## The maximum zone-centre phonon frequency without LO shift of Si3N4 (P6_3/m) as a function of strain along [0001] under uniaxial stress

This search seeks the strain along [0001] under uniaxial stress for which Si3N4 (P6_3/m) has a maximum zone-centre phonon frequency without LO shift of 1060 cm⁻¹, with a tolerance of 2 cm⁻¹. Each run is an r2SCAN calculation performed in the unnamed plane-wave code. Within this study, a crystal can be evaluated at -2, -1, 0, +1 and +2 % only.

At 0 %, the initial calculation yields 1069 cm⁻¹. As the result exceeds the target and its dependence on the setting is not yet known, a second point is taken at +1 %, which gives 1060 cm⁻¹. The result lies within the tolerance, so the search is concluded.